The pressure at which the lattice parameter a of LiBS2 (R3m) reaches 3.2396 Å, within 0.0050 Å, was determined by calculations with AM05 in SIESTA. Runs can only be carried out at the following settings: 0, 2, 4, 6 and 8 GPa.

The first run, at 0 GPa, gave 3.3425 Å.

The run so far gave a value that is too high, and pressure usually shortens the lattice parameters. This points towards 2 GPa, which was run next and gave 3.3114 Å.

By a linear estimate through the last two runs, about 6.6 GPa would be needed. At 6 GPa, the nearest setting available, 3.2592 Å was obtained.

A straight line through the last two results gives about 7.5 GPa for the target. The nearest available setting is 8 GPa, which gave 3.2371 Å.

This lies within the tolerance, and the search was stopped after four runs.